For GaP (zinc blende), the pressure is varied until the minimum direct gap reaches 3.00 eV within 0.01 eV. All runs use HSE06@PBE in GPAW 26.7.0. These calculations start from structures relaxed with another method, PBEsol. The workflow accepts 0, 0.5, 1 and 2 GPa as settings and no others.

The first run, at 0 GPa, gives 2.79 eV.

With the first run at an end of the range and its value too low, only one direction is left to explore. The workflow continues with 0.5 GPa: 2.84 eV.

The last two runs define a straight line that meets the target at about 2.10 GPa. The nearest possible setting, 2 GPa, yields 3.00 eV.

This value is close enough to the target, and the search stops here.